The task is to find the biaxial strain in the (100) plane that gives Hf3TiN4 (Cmmm) a volume per atom of 11.01 Å³. The result may differ from the target by 0.03 Å³. Each run uses r2SCAN in VASP. Calculations are available only at -2, -1, 0, +1 and +2 %.

The search starts at 0 %. The result is 11.07 Å³. The current value is too high. From physics, stretching a crystal usually gives it more volume. The search therefore moves to −2 %. This run gives 10.79 Å³. Since the target lies between the results at −2 % and 0 %, the search moves to −1 %. This gives 10.93 Å³. The settings −1 % and 0 % are neighbours. The target of 11.01 Å³ lies between their results. Neither result is within the tolerance. The closer one comes from 0 %, with 11.07 Å³. A straight line between the two results reaches the target at about −0.4 %.